Which of the crystals of space group R3m that contain sulfur meets a set band gap

Target: a band gap of 0.45 eV, within 0.09 eV, from a pool of 11 crystals of space group R3m that contain sulfur. Each run covers one candidate, using r2SCAN+rVV10 in the unnamed plane-wave code.

Earlier calculations give the mean nearest-neighbour distance of each candidate, listed below.

| candidate | mean nearest-neighbour distance (Å) |
|---|---|
| Mg4CdSe2S3 | 2.47 |
| Hg2Pb2SeS3 | 2.65 |
| Mo2TeSeS2 | 2.49 |
| SnPbSeS | 2.94 |
| ZnBe3Te3S | 2.31 |
| MoSeS | 2.45 |
| Be4CdSe2S3 | 2.16 |
| La4Te3S3 | 3.03 |
| MoS2 | 2.40 |
| Sc2TeS2 | 2.64 |
| In4SeS3 | 2.55 |

The choice is guided by earlier results for crystals of space group R3m that contain sulfur: where the mean nearest-neighbour distance is larger, the band gap is mostly smaller.

The first candidate is MoSeS, with a band gap of 0.94 eV.

Too high. Moving to a larger mean nearest-neighbour distance, we try Hg2Pb2SeS3 (2.65 Å) and get 0.83 eV.

With the result too high, we turn to SnPbSeS, which has a larger mean nearest-neighbour distance (2.94 Å). Result: 0.15 eV.

After three runs, no untried candidate has a mean nearest-neighbour distance between 2.65 Å and 2.94 Å, which is the range where the results and the search rule place the wanted crystal. Closest was SnPbSeS, with 0.15 eV.